Which of these 11 crystals that contain germanium has an effective electron mass of 0.297 mₑ, within 0.020 mₑ? We calculate the effective electron mass one candidate at a time with PBEsol in Quantum ESPRESSO.

For each candidate, the minimum direct gap is known from calculations done before. The values are:

```
candidate   structure  minimum direct gap (eV)
LaTiAlGeO6      F-43m                      2.7
HfGeO4         P6_3mc                      4.6
ZrSi4GeN8       F-43m                      3.1
Si2GeSnO8        Cmmm                      2.5
Ge2SnN4           R3m                      1.0
Ge2CO6           C222                      3.5
HfTiGe2O6        I4mm                      2.6
HfGeO4          I-4m2                      3.3
GeC              P3m1                      3.2
LiTaGeO5         C2/c                      3.8
Si2GeN4            Cc                      3.5
```

In earlier results for crystals that contain germanium, those with a larger minimum direct gap have tended to show a larger effective electron mass, and we use that to choose the next candidate.

The search opens with GeC. Its effective electron mass is 0.424 mₑ.

That is too high, so we moved to a crystal with a smaller minimum direct gap: LaTiAlGeO6, at 2.7 eV. It gives 0.426 mₑ.

For LaTiAlGeO6 the result moved away from the target, which shows that the minimum direct gap alone does not settle it. The search continues. To bring the value down to the target, we chose a crystal with a smaller minimum direct gap, namely Si2GeSnO8 at 2.5 eV. The result is 0.303 mₑ.

With that, we have found the crystal we wanted, and no further candidates need checking.